**Choosing the strain along [11-20] under uniaxial stress that gives MoS2 (P6_3/mmc) a target volume per atom**

The strain along [11-20] under uniaxial stress is varied until the volume per atom of MoS2 (P6_3/mmc) lies within 0.020 Å³ of 17.742 Å³. The volume per atom is obtained with r2SCAN+D3(BJ) in VASP 6.6.1. Only the settings -1, 0, +1 and +2 % are available for calculation.

Starting at 0 %, the result is 17.859 Å³.

The search has so far given a value that is too high. We used the fact that stretching a crystal usually gives it more volume to choose the next setting. That setting is -1 %. The result is 17.748 Å³.

The target is met within the tolerance. The search ends with this run.